Using PBEsol in VASP, we search for the strain along [11-20] under uniaxial stress that gives Ta5NbN6 (P-6) a uniaxial stress of 8.047 GPa, within 1.000 GPa. The choice is limited to -2.4, -1.2, +1.2 and +2.4 %, because runs were possible only at these settings.

A first run at -2.4 % results in -10.913 GPa. Up to this point the value was too low. It is known that more stretching needs more tensile stress, so the search moved to -1.2 % and obtained -5.471 GPa. The last step was in the right direction but too short. Continuing to +2.4 % gives 10.248 GPa. The runs at -1.2 % and +2.4 % enclose the target, so we continue at +1.2 % in between. This gives 5.143 GPa. Both +1.2 % and +2.4 % miss the target of 8.047 GPa, one from above and one from below, and no setting lies between them. The closer one is +2.4 %, which gave 10.248 GPa. Drawing a straight line between the two results gives about +1.9 % for the target.